**A target density of states near the Fermi level among crystals that contain niobium**

Of 8 crystals that contain niobium, one is sought whose density of states near the Fermi level is 0.731 states/eV per atom, within 0.020 states/eV per atom. Runs use PBE in Quantum ESPRESSO 7.5, one candidate after another.

Earlier calculations give the mean nearest-neighbour distance of each candidate, as listed below.

\begin{tabular}{lrr}
\hline
candidate & structure & mean nearest-neighbour distance (Å) \\
\hline
NbW2Mo & P4mm & 2.7653 \\
Ti3NbSi4 & Pmmm & 2.6010 \\
NbAl & R-3m & 2.8918 \\
Nb2WMo & Cmm2 & 2.7479 \\
Nb2SeS & P-6m2 & 2.5515 \\
TiNb3N4 & Pm-3m & 2.1935 \\
TiNbPb2O6 & Pmm2 & 2.1199 \\
Li4NbO4 & I4/m & 1.9445 \\
\hline
\end{tabular}

Earlier results for crystals that contain niobium show that those with a larger mean nearest-neighbour distance mostly have a higher density of states near the Fermi level. This guides the choice here, though the rule is drawn from crystals that contain niobium only.

Starting with Ti3NbSi4, the result is 0.618 states/eV per atom.

The result falls short. Choosing a larger mean nearest-neighbour distance leads to NbW2Mo (2.7653 Å), which gives 0.447 states/eV per atom.

This breaks the rule of thumb, as NbW2Mo lies further from the target. Mean nearest-neighbour distance is not everything, so the search carries on. Since the value is too low, NbAl is chosen for its larger mean nearest-neighbour distance of 2.8918 Å. Its result is 0.719 states/eV per atom.

This is the crystal that was looked for, so the search ends here.